Runs with PBE in VASP 6.6.1 were carried out on AlP (zinc blende) to find the biaxial strain in the (001) plane that gives an in-plane stress of 1.221 GPa, within 0.300 GPa. Calculations can be carried out only at the following settings: -2, -1, +1 and +2 %.

A first run was made at +2 %, giving 2.397 GPa. It is known that more stretching needs more tensile stress. As the current value is too high, +1 % is chosen for the next run, and a value of 1.234 GPa is obtained. The result lies within the tolerance of the target, and no further runs are made. In total, two runs were required.